## Searching crystals of space group C2 for a chosen formation energy

Here the question is which of 11 crystals of space group C2 reaches a formation energy of -2.775 eV/atom, within 0.100 eV/atom. The candidates are calculated with r2SCAN in VASP, one at a time.

The table below lists the mean nearest-neighbour distance of each candidate, taken from earlier calculations.

```
candidate      mean nearest-neighbour distance (Å)
AlGa2P3                                     2.3624
AlIn3Sb2P2                                  2.5686
Si11Ge                                      2.3572
Al2GaIn2Sb4As                               2.6552
HfTi5C2N2                                   2.1123
Al3Mo3SiGe2                                 2.5914
Na2TaNbO6                                   2.0374
CdAg2SiSe2S2                                2.3276
ZrSeS                                       2.6124
Ta3Nb2VAs3P3                                2.5235
LaYSi2O7                                    1.7531
```

For crystals of space group C2, a larger mean nearest-neighbour distance has mostly gone together with a higher formation energy in earlier results. We use this to decide which candidate to try. The first candidate is Ta3Nb2VAs3P3, with a formation energy of -0.810 eV/atom. This is above the target. A smaller mean nearest-neighbour distance should help. Na2TaNbO6 has a mean nearest-neighbour distance of 2.0374 Å, and its result is -2.800 eV/atom. With this result the search ends: this crystal is the one that was looked for.